### A search among crystals of space group Cmce for a given band gap

We search 8 crystals of space group Cmce for a band gap of 1.20 eV. The tolerance is 0.06 eV. Candidates are calculated one after the other with r2SCAN+D3(BJ) in VASP. Earlier calculations provide the following values of mean nearest-neighbour distance.

```
candidate  mean nearest-neighbour distance (Å)
As                                      2.4721
CO2                                     1.1669
Br                                      2.3545
Se2C                                    1.6955
SnO                                     2.1413
BaS2                                    2.4614
I                                       2.7728
Cl                                      1.9998
```

Earlier results for crystals of space group Cmce show that a larger mean nearest-neighbour distance mostly goes with a smaller band gap. This guides the choice.

The search begins with SnO, which gives 1.64 eV.

Too high, so a crystal with a larger mean nearest-neighbour distance is tried: Br, at 2.3545 Å, which gives 1.65 eV.

For Br, the value went the wrong way. The mean nearest-neighbour distance alone does not decide the result. We continue. Since the value is too high, we try BaS2. Its mean nearest-neighbour distance of 2.4614 Å is larger. The result is 2.26 eV.

BaS2 breaks the rule of thumb. Its result lies further from the target. Other factors besides mean nearest-neighbour distance matter. The search continues. Since the value is too high, we try I. Its mean nearest-neighbour distance of 2.7728 Å is larger. The result is 1.18 eV.

The tolerance is met. The search is complete after four runs.